Solution: choosing one of the crystals that contain tantalum by its density

I want to find, among 11 crystals that contain tantalum, one with a density of 9.089 g/cm³ within 0.300 g/cm³. Each candidate is calculated separately with PET-OMat-S in UPET 0.3.1. The mean atomic mass of each candidate is already known and listed below.

```
candidate   structure  mean atomic mass (u)
HfTaCo4Si4       Cmmm                    71
Na3TaS4         I-43m                    47
TaNbV2O8         C222                    42
HfTaNb2N4       P-6m2                    75
TaInSn2O6      P4/mmm                    63
Ta3CN2             Cm                    97
TaNb5As3P3         Cm                    80
TiTa2Si6         C222                    64
Ta3Ag           Pm-3n                   163
Ta8NbWC10        P2/m                    92
TaWSi4           Cmmm                    80
```

Among crystals that contain tantalum, a higher mean atomic mass has mostly gone with a higher density in earlier results, and this guides my choice.

The first candidate is Na3TaS4. Its density is 3.341 g/cm³. To bring the value up I need a higher mean atomic mass, so I calculate Ta3CN2 (97 u) and find 13.736 g/cm³. The straight line through the last two results crosses the target at a mean atomic mass of about 75 u. I therefore calculate HfTaNb2N4 (75 u), which gives 11.300 g/cm³. A linear estimate from the last two results gives a mean atomic mass of about 55 u. The closest remaining candidate is TaInSn2O6 (63 u), which yields 7.438 g/cm³. A straight line through the last two results puts the target at a mean atomic mass of about 68 u. Of the crystals left, HfTaCo4Si4 comes nearest (71 u), and it gives 8.998 g/cm³. This crystal meets the requirement, and the search ends.